For ZnSe (zinc blende) I looked for the thickness of a film with (110) faces that gives a mean nearest-neighbour distance of 2.443 Å, accepting a deviation of up to 0.003 Å. The calculations were done with PET-OMat-S in UPET. I can run the calculation at 4.1, 8.1, 12.2 and 16.2 Å and at no other setting.

Starting point: 4.1 Å, with a result of 2.399 Å.

I began at one end of the available settings. The value was too low, so the only settings left to try were on one side, and I continued with 12.2 Å. It gave 2.444 Å. That meets the target within tolerance. I ended the search after two runs.